This search concerns RuO4 (C2/c): which strain along [100] under uniaxial stress gives a uniaxial stress of 0.18 GPa, within 0.03 GPa? Each run is a rev-vdW-DF2 calculation in VASP 6.6.1. The settings available for the runs are -1.5, -0.75, +0.75 and +1.5 %, and no others.

The first run, at +1.5 %, gives 0.30 GPa.

So far the result is too high. We know that more stretching needs more tensile stress, so the next run uses +0.75 %. It gives 0.16 GPa. That result is close enough to the target of 0.18 GPa, and we stop after two runs.